### Screening crystals of space group Imm2 to match a target band gap

Which of 12 crystals of space group Imm2 had a band gap of 1.79 eV, within 0.10 eV? To find out, we calculated the band gap of one candidate at a time, using rSCAN in VASP.

The volume per atom of each candidate was already known from earlier calculations. We listed these values in the table below.

| candidate | volume per atom (Å³) |
|---|---|
| BaSrZr2O6 | 14.36 |
| YAlInN3 | 11.93 |
| Al2GaAsP2 | 21.17 |
| Al2GaSbP2 | 23.04 |
| Hg5TeSeS3 | 28.60 |
| GeSn | 28.97 |
| SiGe | 21.42 |
| P3N5 | 9.26 |
| AlGa2Sb3 | 29.14 |
| Hf3Ti2Nb2C7 | 11.40 |
| AlGa2P3 | 20.29 |
| Zn5TeSeS3 | 21.81 |

We used a trend seen in earlier results for crystals of space group Imm2: those with a larger volume per atom mostly had a smaller band gap. This guided which candidate we picked.

The search started with Hg5TeSeS3. The calculation gave 0.00 eV. Since the value was too low, the next candidate needed a smaller volume per atom. We took AlGa2P3 (20.29 Å³), which gave 1.91 eV. We drew a straight line through the last two results. It reached the target at a volume per atom of about 20.81 Å³, so we took Al2GaAsP2, the closest remaining candidate at 21.17 Å³. It gave 1.77 eV. That was close enough, and we had found the crystal we were after.